The question is which of 13 crystals of space group Immm that contain oxygen has an effective hole mass of 1.84 mₑ, within 0.02 mₑ. The effective hole mass is calculated for one candidate at a time with PBE in CP2K 2026.2. For reference, minimum direct gap is listed below for all candidates, taken from calculations made earlier.

| candidate | minimum direct gap (eV) |
|---|---|
| HfTiGe2O8 | 1.33 |
| ZrGe2O6 | 0.88 |
| Si2SnCO8 | 2.40 |
| TiSi2SnO8 | 1.77 |
| HfSi2SnO8 | 2.17 |
| Zr3HfO8 | 3.61 |
| Y2TaNbO8 | 2.27 |
| TaNbAl2O8 | 1.58 |
| Zr2HfTiO8 | 2.49 |
| HfSn3O8 | 1.41 |
| NaO | 2.15 |
| Zr3GeO8 | 1.97 |
| Sc2TaNbO8 | 2.20 |

Among crystals of space group Immm that contain oxygen, a larger minimum direct gap has mostly been found together with a larger effective hole mass in earlier results. The choice of the next candidate was guided by this. A first calculation for Zr2HfTiO8 yields 2.03 mₑ. The result is above the target. NaO, whose minimum direct gap is smaller (2.15 eV), is calculated next, and 2.92 mₑ is obtained. With NaO, the result moved away from the target instead of toward it. The minimum direct gap is evidently not all that counts, and further candidates are tried. With the result above the target, ZrGe2O6 is calculated next, as its minimum direct gap of 0.88 eV is smaller. This yields 1.58 mₑ. Fitting a straight line to the last two results gives a minimum direct gap of about 1.13 eV. So HfTiGe2O8 is next, at 1.33 eV. Its result is 1.81 mₑ. The linear estimate from the last two results is a minimum direct gap of about 1.39 eV. The remaining candidate nearest to that is HfSn3O8, at 1.41 eV, and it gave 1.68 mₑ. The rule of thumb is not followed by HfSn3O8, whose result lies further from the target. Other factors than the minimum direct gap must play a part, and the search is continued. Since the value is too low, a larger minimum direct gap is looked for. TiSi2SnO8 (1.77 eV) is chosen and gives 1.84 mₑ. Since the result lies within the tolerance of the target, the search among the crystals is ended here, after six runs.